The search looks for the biaxial strain in the (100) plane that brings the band gap of GaPb2SbO6 (P4/mmm) to 0.773 eV within 0.010 eV, using PBEsol calculations in the unnamed code. The available settings are -2, -1, 0, +1 and +2 %. Runs at other settings are not possible.

The first run, at +1 %, gives 0.566 eV. This is too low, and one run does not show which way to go, so a second run is made at +2 %. It gives 0.447 eV. A straight line through the last two runs reaches the target at about −0.7 %. The nearest available setting, −1 %, gives 0.743 eV. Since the last step fell short, the next run goes on to −2 % and gives 0.778 eV. With this result inside the tolerance, the search for 0.773 eV is complete. By interpolation, the setting for exactly 0.773 eV is about −1.86 %.

The following table gives every run in order of execution.

```
strain (%)  band gap (eV)
1                   0.566
2                   0.447
−1                  0.743
−2                  0.778
```